One candidate at a time, the minimum direct gap is calculated with r2SCAN in VASP until one of 10 crystals that contain zirconium gives 1.6 eV within 0.1 eV. Structures: relaxed with r2SCAN+D3(BJ) before these calculations. The table gives the known mean atomic mass of each candidate.

| candidate | mean atomic mass (u) |
|---|---|
| Zr2HfTiSe8 (P2/m) | 87 |
| ZrHfSe2S2 (Cm) | 82 |
| ZrNCl (R-3m) | 47 |
| ZrSnS4 (P2/m) | 56 |
| ZrTiSe2S2 (P3m1) | 60 |
| ZrS2 (R-3m) | 52 |
| ZrSeS (P3m1) | 67 |
| ZrSn2SeS5 (P3m1) | 63 |
| Zr2HfS6 (P-3m1) | 61 |
| ZrS2 (CdI2 type) | 52 |

For crystals that contain zirconium, mean atomic mass and minimum direct gap have mostly moved in opposite directions in earlier results: a higher mean atomic mass, a smaller minimum direct gap. Candidates are picked accordingly.

Starting with ZrHfSe2S2, the minimum direct gap comes out as 0.9 eV.

A lower mean atomic mass should raise the result. Candidate ZrSeS (67 u) gives 1.6 eV.

The target was 1.6 eV, and this crystal meets it. Search stopped after two runs.